Among 13 crystals of three elements, a Young's modulus of 247 GPa (tolerance 9 GPa) is sought. Each candidate is calculated in turn with PET-OMat-S using UPET. The volume per atom of each candidate is known from previous calculations:

| candidate | structure | volume per atom (Å³) |
|---|---|---|
| GdInN2 | R-3m | 14.3 |
| Ga3InN4 | P4/mmm | 10.7 |
| ZrTa2Si6 | C222 | 15.3 |
| ZrPdGe | half-Heusler | 19.6 |
| In2SbAs | Pmn2_1 | 32.9 |
| Si4GeSn3 | Fmm2 | 26.1 |
| Pt4Se3S | P-1 | 19.6 |
| GaIn3N4 | P-43m | 14.9 |
| FeCoPd2 | P2/m | 13.6 |
| Fe3Co2Pd | Cmmm | 12.4 |
| TiTaO4 | Pmmm | 11.5 |
| Sb2Te2Se | Pm | 33.6 |
| ZrMnSi2 | Pmn2_1 | 14.7 |

Earlier results for crystals of three elements show that those with a larger volume per atom mostly have a lower Young's modulus. This guides the choice.

1. The search starts with Ga3InN4, which gives 273 GPa.
2. This is too high, so the next candidate has a larger volume per atom: FeCoPd2, with 13.6 Å³. It gives 178 GPa.
3. Linear estimate: volume per atom about 11.5 Å³. Nearest remaining candidate: TiTaO4, at 11.5 Å³. Result: 244 GPa.

This meets the target: TiTaO4, with 244 GPa.